# Finding the pressure that gives La2YTaO7 (Cmmm) a chosen minimum direct gap

Which pressure yields a minimum direct gap of 3.674 eV (within 0.010 eV) for La2YTaO7 (Cmmm)? We answer with SCAN calculations in VASP 6.6.1. The set of possible settings consists of 0, 2.5, 5, 7.5 and 10 GPa and nothing in between.

At 0 GPa, the first calculation yields 3.817 eV. The run at the extreme setting returns a value above the target. This leaves settings on one side only, and the next candidate there is 2.5 GPa. It yields 3.756 eV. The linear estimate from the last two runs points to about 5.9 GPa. We run at 5 GPa, the closest available setting, and obtain 3.700 eV. Still short of the target, we step further to 7.5 GPa, which returns 3.646 eV. Between the neighbouring settings 5 GPa and 7.5 GPa the result passes the target 3.674 eV, but neither run lands within the tolerance. Of the two, 5 GPa gives the closer value, 3.700 eV. Interpolating linearly, we place the target at roughly 6.2 GPa.

Here are all the runs from the steps above, listed in the order in which they run.

| pressure (GPa) | minimum direct gap (eV) |
|---|---|
| 0 | 3.817 |
| 2.5 | 3.756 |
| 5 | 3.700 |
| 7.5 | 3.646 |